### The biaxial strain in the (0001) plane at which SrCa2As2 (P-3m1) reaches a target density

At which biaxial strain in the (0001) plane does the density of SrCa2As2 (P-3m1) come to 3.541 g/cm³, within 0.007 g/cm³? Calculations with optB88-vdW in CP2K are used to answer this. Calculations are available only at the following settings: -2.4, -1.2, 0, +1.2 and +2.4 %.

A first calculation at 0 % gives 3.458 g/cm³. The next run uses -1.2 % and gives 3.496 g/cm³. This choice follows from the value so far being too low, since stretching a crystal usually lowers its density. A linear estimate based on the last two runs gives about -2.6 %. Taking the nearest available setting, -2.4 %, the result is 3.539 g/cm³. The result agrees with the target of 3.541 g/cm³ within the tolerance, so the search stops here.